# Which of the silicon-doped crystals has the substitution energy we want?

Which of 13 silicon-doped crystals has a substitution energy of -2.570 eV, within 0.200 eV? Calculations with PET-OMat-S+D3(BJ) in UPET, one candidate at a time, can find out.

Previous calculations supply the change in volume per atom for all of the candidates, collected here.

| candidate | crystal structure | defect | change in volume (%) |
|---|---|---|---|
| Al6SbAsP4 | Cm | Si-doped, cell of 36 atoms | 0.734 |
| ZrZnN2 | P3m1 | Si-doped, cell of 36 atoms | 2.734 |
| Ge3N4 | P6_3/m | Si-doped, cell of 28 atoms | -1.494 |
| GaInSbP | P3m1 | Si-doped, cell of 32 atoms | 0.115 |
| RbKAs2F12 | P-1 | Si-doped, cell of 32 atoms | -1.202 |
| Al2CS | P3m1 | Si-doped, cell of 36 atoms | -0.459 |
| InAs | zinc blende | Si-doped, cell of 32 atoms | -0.306 |
| As2Te3 | R-3m | Si-doped, cell of 35 atoms | -0.779 |
| BP | wurtzite | Si-doped, cell of 36 atoms | 0.554 |
| Al3BSb2As2 | Pmm2 | Si-doped, cell of 32 atoms | 2.227 |
| AlGa3P4 | P-43m | Si-doped, cell of 32 atoms | -0.818 |
| HgTe | zinc blende | Si-doped, cell of 54 atoms | -1.009 |
| Ga6SbAs5 | R3 | Si-doped, cell of 24 atoms | -0.172 |

A useful pattern holds for silicon-doped crystals in earlier results: a larger change in volume per atom mostly comes with a higher substitution energy. A calculation for Si-doped Al6SbAsP4 opens the search and yields 2.038 eV. Above the target, then. Next in line is Si-doped Ge3N4, chosen for its smaller change in volume per atom of -1.494 %, and it gives -2.431 eV. This is the crystal the search was looking for, found after two runs.